# Matching a target band gap among crystals of space group R-3

The aim is to find, among 11 crystals of space group R-3, one with a band gap of 4.151 eV, to within 0.200 eV. Candidates are calculated one after another with LDA, using CP2K. Structural relaxation was done first, with PBEsol, and the calculations here were run on the resulting structures. The mean atomic mass of each candidate is already known and is listed below.

```
candidate  mean atomic mass (u)
ZnSnO3                       46
YCu3S3                       54
Cr2Te3                       97
Sc2O3                        28
YCu3Se3                      74
Mo6PbS8                      69
GaFeO3                       35
YCu3Te3                      95
La2ScFeO6                    47
Cr2Se3                       68
Sc3GaO6                      30
```

Earlier results for crystals of space group R-3 show that those with a higher mean atomic mass mostly have a smaller band gap. This guides the choice of the next candidate. We start with Mo6PbS8. Its band gap comes out as 0.000 eV. Below the target. Next is Sc3GaO6, with a mean atomic mass of 30 u, which is lower. The calculation gives 4.152 eV. This crystal is the one that was looked for, so the search stops here.